The question for CuI (zinc blende) is at which pressure its mean nearest-neighbour distance reaches 2.54 Å, within 0.01 Å. I am answering it with PBE calculations in Quantum ESPRESSO. For this question I am limited to the settings 0, 2, 4 and 8 GPa, and I cannot place runs between them.

I started at 0 GPa, which gives 2.63 Å.
The value so far was too high. Since pressure usually brings the atoms closer together, I moved to 2 GPa, on the side this points to, and obtained 2.59 Å.
Fitting a line to the last two runs puts the target at about 4.5 GPa, so I went to 4 GPa as the nearest setting. It gives 2.56 Å.
The change was in the right direction but too small. At 8 GPa, further along, the result is 2.51 Å.
The search stops here without success. Between the neighbouring settings 4 GPa and 8 GPa, the result passes the target of 2.54 Å, but neither of them comes within the tolerance. Of the two, 4 GPa is closer, giving 2.56 Å. Linear interpolation between their results puts the target at about 5.6 GPa.